The minimum optical phonon frequency of crystals with the wurtzite structure and the choice of a crystal

Among 8 crystals with the wurtzite structure, we look for one whose minimum optical phonon frequency is 144.91 cm⁻¹, to within 9.00 cm⁻¹. Each candidate is calculated in turn with r2SCAN+D4, using the unnamed plane-wave code. The following table lists the known mean atomic mass of every candidate.

```
candidate  mean atomic mass (u)
GaN                          42
BN                           12
SiC                          20
MgO                          20
ZnS                          49
CdS                          72
AlN                          20
InP                          73
```

Earlier results for crystals with the wurtzite structure show that those with a higher mean atomic mass mostly have a lower minimum optical phonon frequency. This guides the choice of the next candidate.

The search starts with MgO. Its minimum optical phonon frequency is 198.86 cm⁻¹.

This is too high, so the next candidate should have a higher mean atomic mass: GaN, with a mean atomic mass of 42 u. It gives 142.51 cm⁻¹.

This crystal is therefore the one we were looking for.